We search for the biaxial strain in the (11-20) plane at which the density of ZrTiVN3 (P3m1) equals 6.48 g/cm³ within 0.01 g/cm³, using MACE-MPA-0 in MACE 0.3.16. Runs can only be done at -3, -2, -1 and 0 %. Nothing in between is available.

We start at −1 % and obtain 6.42 g/cm³.

We know that stretching a crystal usually lowers its density. With the value so far too low, the next setting to try is −3 %. It gives 6.56 g/cm³.

Joining the last two results by a straight line gives about −1.9 % for the target. At −2 %, the nearest setting, the result is 6.49 g/cm³.

The search ends at −2 %, where the value of 6.49 g/cm³ meets the target of 6.48 g/cm³.